Which of 12 crystals that contain germanium has a band gap of 1.22 eV, within 0.09 eV? The band gap is computed one candidate at a time with PBE in VASP 6.6.1. The crystal structures used here were relaxed with r2SCAN first. Each candidate's mean atomic mass is known in advance:

| candidate | structure | mean atomic mass (u) |
|---|---|---|
| SiGeSn2O8 | P2/m | 38.8 |
| SiGeO4 | P2_1 | 27.5 |
| ZnCu2GeSe4 | I-42m | 72.6 |
| Ge2SnN4 | P2_1/m | 45.7 |
| Ge3SnTe4 | C2/m | 105.9 |
| Sc2GeTe2Se2 | I-4m2 | 82.2 |
| Si2Ge3Sn | I-4m2 | 65.5 |
| Si15Ge | Amm2 | 30.9 |
| Ge3N4 | Fd-3m | 39.1 |
| Si3Ge2SnC2 | Amm2 | 46.5 |
| Ti2WMoSi4Ge4 | C2 | 64.9 |
| Si4GeSn2C | Cm | 54.3 |

Earlier results for crystals that contain germanium show that a higher mean atomic mass mostly goes with a smaller band gap, which guides the choice here.

First candidate Ge3SnTe4, result 0.28 eV. Fell short. Next, Sc2GeTe2Se2, whose mean atomic mass is lower at 82.2 u, gives 0.41 eV. Too low. A lower mean atomic mass should help, so the next candidate is Si2Ge3Sn, with a mean atomic mass of 65.5 u. It gives 0.20 eV. Si2Ge3Sn breaks the rule of thumb and moves away from the target. The mean atomic mass isn't everything. As the value fell short of the target, Ge2SnN4, whose mean atomic mass is lower at 45.7 u, was calculated next and gave 1.21 eV. That is the one, so no further candidates need to be checked.